The aim is to find which of 11 crystals that contain selenium has a Debye temperature of 239.30 K, within 5.00 K. The Debye temperature is calculated for one candidate at a time with PBEsol in VASP 6.6.1. The following values of the volume per atom come from earlier calculations on the candidates.

```
candidate     structure  volume per atom (Å³)
CdCu2SiSe4        I-42m                  22.0
Mg3TeSeS           P3m1                  27.1
Na2MgSe2           Ibam                  25.1
AlCuSe2          Pmn2_1                  21.5
LaSe          rock salt                  27.3
NbAu3Te3Se          R3m                  28.9
CdSe        zinc blende                  28.2
CoSe          rock salt                  14.2
ZnCd2Se3          I-4m2                  26.2
K2SeBr6           Fm-3m                  30.8
Ba2CdSe2F2        P-4m2                  24.2
```

The candidates are crystals that contain selenium. For such crystals that contain selenium, earlier results link a larger volume per atom with a lower Debye temperature in most cases. The choice relies on this link.

The search starts with CdSe, which gives 181.81 K. The result is too low, so the next candidate has a smaller volume per atom: CdCu2SiSe4, at 22.0 Å³. It gives 255.42 K. Fitting a straight line to the last two points gives a target volume per atom near 23.4 Å³. Ba2CdSe2F2, with 24.2 Å³, is the nearest candidate left and gives 239.34 K. This is within the tolerance. The search ends after three runs with this crystal.